### Finding the shear strain between [11-20] and [1-100] that gives Ti (hcp) a chosen mean nearest-neighbour distance

The mean nearest-neighbour distance of Ti (hcp) is to be brought to 2.8908 Å, within 0.0004 Å, by a suitable choice of shear strain between [11-20] and [1-100]. The calculations use MEAM in LAMMPS. Only the settings 0, +1.5, +3 and +4.5 % are available for runs.

A first run is made at 0 %. It gives 2.8957 Å. The first run used a setting at one end of the available range, and its result was too high. Only settings on one side of it remain, so the next run uses +1.5 %, which gives 2.8934 Å. Drawing a straight line through the two latest points puts the target at roughly +3.2 %. At +3 %, the nearest available setting, the result is 2.8906 Å. This is within the tolerance of the target, so the search ends after three runs.

The runs described so far are gathered below, listed in the order in which they were performed.

| strain (%) | mean nearest-neighbour distance (Å) |
|---|---|
| 0 | 2.8957 |
| 1.5 | 2.8934 |
| 3 | 2.8906 |